**Finding the pressure at which YIr2Si2 (I4/mmm) reaches a target volume per atom**

We determine at what pressure the volume per atom of YIr2Si2 (I4/mmm) comes to 15.88 Å³ within a tolerance of 0.04 Å³. The calculations are carried out with SevenNet-0 in SevenNet. The setup permits computations at 0, 3, 6 and 9 GPa, and no further settings are included in the series.

At 0 GPa, the starting point of the search, the result is 16.66 Å³. As the current result is too high and pressure lowers the volume per atom, the search continues on the side this indicates, with 6 GPa. That run gives 16.14 Å³. Fitting a straight line to the last two results suggests a setting of about 9.0 GPa. The run at 9 GPa, which is closest to this estimate, gives 15.91 Å³. That is close enough to the target, so the search stops at this point, having taken three runs.